# Screening of crystals of space group I-42d for a chosen lattice parameter a

Among 12 crystals of space group I-42d, I searched for one whose lattice parameter a is 6.0062 Å to within 0.1000 Å. Each candidate was calculated separately with rMS-RPBEl in VASP 6.6.1. For every candidate, the mean atomic mass was known beforehand. It is listed below.

| candidate | mean atomic mass (u) |
|---|---|
| AlAgSe2 | 73 |
| CdSiAs2 | 73 |
| GeSn3 | 107 |
| SiSn3 | 96 |
| Sn3Sb | 119 |
| Sn3Bi | 141 |
| SiSnAs2 | 74 |
| AgInTe2 | 119 |
| LiBS2 | 20 |
| AlAgS2 | 50 |
| AgBS2 | 46 |
| InSn3 | 118 |

Among crystals of space group I-42d, earlier results indicate that a higher mean atomic mass usually comes with a larger lattice parameter a. This tells me which candidate to try. I started with AgBS2 and obtained 5.4915 Å. To bring the value up, I picked AlAgSe2, with a higher mean atomic mass (73 u), and got 6.0166 Å. That matches the target of 6.0062 Å within the tolerance, so this is the crystal I was after.